**Locating the strain along a shortest lattice vector under uniaxial stress at which Sb2Te3 (single layer) reaches a set band gap**

For Sb2Te3 (single layer), which strain along a shortest lattice vector under uniaxial stress brings the band gap to 0.548 eV, within 0.006 eV? Each trial is a WC calculation in FLEUR. The crystal structures were relaxed beforehand with PBE, a different method from the one used here. The available settings are -1.6, -0.8, 0, +0.8 and +1.6 %. There are no runs at any other setting.

We start at 0 %. That gives 0.636 eV. That is too high, and one run does not tell us which way to go. So a second run at -1.6 %: it gives 0.668 eV. Moving that way made it worse, so +1.6 % next, on the other side. Result: 0.548 eV. That meets the target of 0.548 eV within the tolerance, which ends the search.